The target is an electron affinity of 3.819 eV, within 0.100 eV. There are 14 films with (0001) faces that contain oxygen to choose from. Each is calculated in turn with r2SCAN in VASP 6.6.1. All structures come from an earlier relaxation with PBEsol. Earlier calculations give the band gap of each candidate. The table lists these values.

| candidate | crystal structure | film | band gap (eV) |
|---|---|---|---|
| CO2(0001) | P3_121 | 4.6 Å | 6.096 |
| GeO2(0001) | P3_221 | 7.6 Å | 3.354 |
| TiZnO3(0001) | R-3 | 13.8 Å | 3.477 |
| SiO2(0001) | P3_121 | 10.9 Å | 4.255 |
| Rh2O3(0001) | R-3c | 4.6 Å | 0.249 |
| Al2O3(0001) | R-3c | 13.0 Å | 5.719 |
| MgGeO3(0001) | R-3 | 18.3 Å | 4.536 |
| Y2O3(0001) | P-3m1 | 5.8 Å | 4.588 |
| Sc2O3(0001) | R-3c | 9.4 Å | 4.646 |
| SnO2(0001) | P3_121 | 8.3 Å | 2.239 |
| Al3InO6(0001) | – | 9 Å, In at the surface | 2.518 |
| In2O3(0001) | R-3c | 9.7 Å | 1.937 |
| Lu2O3(0001) | P-3m1 | 5.6 Å | 4.427 |
| Bi2O3(0001) | R-3c | 9.2 Å | 2.366 |

For films with (0001) faces that contain oxygen, earlier results link the band gap and the electron affinity. A larger band gap mostly means a smaller electron affinity. The choice of candidates follows this rule. CO2(0001) is the first candidate. It gives 3.615 eV. This is too low, so the next candidate has a smaller band gap: Sc2O3(0001), with 4.646 eV. It gives 3.809 eV. This crystal meets the target. The search took two runs.